Target: a lattice parameter a of 3.660 Å ± 0.020 Å, sought among 9 crystals of the Cu3Au type. Each candidate is a separate SevenNet-l3i5 calculation in SevenNet. Each candidate's mean atomic mass, known in advance, is as follows.

<table>
<tr><th>candidate</th><th>mean atomic mass (u)</th></tr>
<tr><td>Pd3Sn</td><td>109.5</td></tr>
<tr><td>NiPt3</td><td>161.0</td></tr>
<tr><td>ZrNi3</td><td>66.8</td></tr>
<tr><td>MnAu3</td><td>161.5</td></tr>
<tr><td>FeNi3</td><td>58.0</td></tr>
<tr><td>Fe3Ge</td><td>60.0</td></tr>
<tr><td>Ni3Pd</td><td>70.6</td></tr>
<tr><td>Ni3Sb</td><td>74.5</td></tr>
<tr><td>MnAg3</td><td>94.6</td></tr>
</table>

Earlier work on crystals of the Cu3Au type suggests that their mean atomic masses and lattice parameters a mostly rise together, a higher mean atomic mass going with a larger lattice parameter a. That guided the selection here. A first calculation for Pd3Sn returns 4.046 Å. As the result exceeds the target, the next candidate has a lower mean atomic mass. FeNi3 (58.0 u) yields 3.538 Å. Draw a straight line through the last two results. It reaches the target near a mean atomic mass of 70.4 u. The closest remaining candidate is Ni3Pd (70.6 u), and it gives 3.648 Å. The search ends with this crystal, whose result is within the tolerance.